A crystal with a chosen maximum zone-centre phonon frequency without LO shift among crystals that contain ruthenium

This entry follows a search among 12 crystals that contain ruthenium for a maximum zone-centre phonon frequency without LO shift of 461.74 cm⁻¹, to within 10.00 cm⁻¹. Each candidate was calculated in turn with PET-MAD-S 1.6 in UPET 0.3.1.

Below are the candidates with their mean atomic mass, a property known in advance.

| candidate | structure | mean atomic mass (u) |
|---|---|---|
| NbRuN2 | P4/mmm | 55.50 |
| Ta2NbRu3 | P4/mmm | 126.34 |
| Al8Cu2PtRu | C222 | 53.26 |
| Ru2PS2Br | P2_1 | 62.86 |
| NbCuPtRu | P4mm | 113.15 |
| TiCu4Ru | F-43m | 67.19 |
| Al2Ru | Fddd | 51.68 |
| TiAgRu2 | P4/mmm | 89.47 |
| Hf3Ru3As2P | P-6 | 113.28 |
| RuSi | P2_13 | 64.58 |
| TiRuWC | P-6m2 | 86.20 |
| LuRuB | P-62m | 95.62 |

Among crystals that contain ruthenium, a higher mean atomic mass has mostly gone with a lower maximum zone-centre phonon frequency without LO shift in earlier results, and the search uses this.

1. The first candidate is NbCuPtRu, whose maximum zone-centre phonon frequency without LO shift comes out at 230.13 cm⁻¹.
2. Since the value is too low, the next candidate should have a lower mean atomic mass. That is TiCu4Ru, at 67.19 u, and it yields 390.29 cm⁻¹.
3. Too low, so we looked for a lower mean atomic mass. The choice is Al8Cu2PtRu, whose mean atomic mass is 53.26 u, and the result is 353.31 cm⁻¹.
4. With Al8Cu2PtRu the value went the wrong way, contrary to the rule of thumb. Clearly the mean atomic mass does not decide everything, and the search goes on. Since the value is too low, the next candidate should have a lower mean atomic mass. That is Al2Ru, at 51.68 u, and it yields 465.70 cm⁻¹.

That matches the target of 461.74 cm⁻¹, and the search ends with this crystal.